Among 14 crystals of space group P-6m2, a crystal with a bulk modulus within 9.00 GPa of 40.23 GPa is sought. Each candidate is calculated in turn with MACE-MPA-0, using MACE 0.3.16. The table below lists the volume per atom of each candidate from earlier calculations.

```json
[
  {"candidate": "Gd2Se2S", "volume per atom (Å³)": 30.819},
  {"candidate": "Fe2SbSe", "volume per atom (Å³)": 16.427},
  {"candidate": "Li2SnPbO4", "volume per atom (Å³)": 14.559},
  {"candidate": "Mn4AlGaC2", "volume per atom (Å³)": 10.913},
  {"candidate": "InAgSn2", "volume per atom (Å³)": 27.068},
  {"candidate": "SrPdPt4", "volume per atom (Å³)": 19.079},
  {"candidate": "Zn4Bi3Sb", "volume per atom (Å³)": 24.693},
  {"candidate": "MnFe2Pd", "volume per atom (Å³)": 12.492},
  {"candidate": "Ni2GeP", "volume per atom (Å³)": 13.443},
  {"candidate": "Cr3WN4", "volume per atom (Å³)": 8.851},
  {"candidate": "IrRu7", "volume per atom (Å³)": 13.926},
  {"candidate": "NiPd2RuGe2", "volume per atom (Å³)": 14.103},
  {"candidate": "NdGaGe", "volume per atom (Å³)": 22.230},
  {"candidate": "V2SiS2N2", "volume per atom (Å³)": 11.702}
]
```

The choice is guided by earlier results for crystals of space group P-6m2, in which a larger volume per atom mostly coincides with a lower bulk modulus.

We start with Li2SnPbO4, which gives 74.91 GPa. Above the target, the search moves to a larger volume per atom and takes Fe2SbSe (16.427 Å³). This gives 76.06 GPa. Fe2SbSe does not follow the expected trend: its result moved away from the target. Other factors besides the volume per atom matter, and further candidates are calculated. Being above the target, this calls for a larger volume per atom. SrPdPt4, at 19.079 Å³, gives 148.32 GPa. Contrary to the rule of thumb, SrPdPt4 lies further from the target. The volume per atom alone does not decide the result, and the search goes on. Being above the target, this calls for a larger volume per atom. InAgSn2, at 27.068 Å³, gives 42.26 GPa. The crystal matches the target value 40.23 GPa within the tolerance, which ends the search.